# Finding one of the films that contain sulfur with the wanted electron affinity

The question for this part of the work was which of 11 films that contain sulfur reaches an electron affinity of 3.5 eV, within 0.1 eV. We answered it with optB88-vdW calculations in CP2K 2026.2, one candidate after another. Structural relaxation had already been carried out with PBEsol before these values were calculated.

Previous calculations provide the band gap for all candidates, which are summarised in the table that follows.

| candidate | crystal structure | film | band gap (eV) |
|---|---|---|---|
| PdSeS(010) | Pca2_1 | 5.7 Å | 0.855 |
| Cd3Se2S(10-10) | P-3m1 | 6.8 Å | 0.414 |
| Zn5TeSe2S2(100) | Imm2 | 4.0 Å | 1.774 |
| KCSN(010) | – | 13 Å, S at the surface | 4.104 |
| SrS(110) | – | 8 Å, Sr at the surface | 2.142 |
| GaInS3(11-20) | R3c | 9.5 Å | 1.001 |
| Zn5SeS4(11-20) | R3m | 3.8 Å | 2.815 |
| BaSrS2(110) | – | 8 Å, Ba at the surface | 1.913 |
| ZnCd4Se3S2(100) | Imm2 | 4.2 Å | 2.163 |
| LiGaS2(010) | Pna2_1 | 7.9 Å | 2.826 |
| ZrSnS4(110) | Imma | 5.1 Å | 1.157 |

The selection was guided by the trend seen earlier for films that contain sulfur, in which a larger band gap mostly comes with a smaller electron affinity.

Our starting point was Cd3Se2S(10-10), for which the calculation gave 4.0 eV. Since the value lay above the target, the next candidate was PdSeS(010), which has a larger band gap of 0.855 eV, and its calculation returned 4.6 eV. The result for PdSeS(010) moved away from the target, contrary to the rule of thumb, so the band gap is evidently not all that counts. We continued the search from there. With the value above the target, we moved to BaSrS2(110), whose band gap of 1.913 eV is larger, and found 1.9 eV. Following a straight line through the previous two results, we looked for a band gap near 1.286 eV. The best match left was ZrSnS4(110), with 1.157 eV, and it gave 5.0 eV. A linear estimate from the latest two points places the target at a band gap of about 1.523 eV, and Zn5TeSe2S2(100), whose band gap of 1.774 eV is closest among those left, gave 3.5 eV. The search therefore stopped with this crystal as the one being looked for.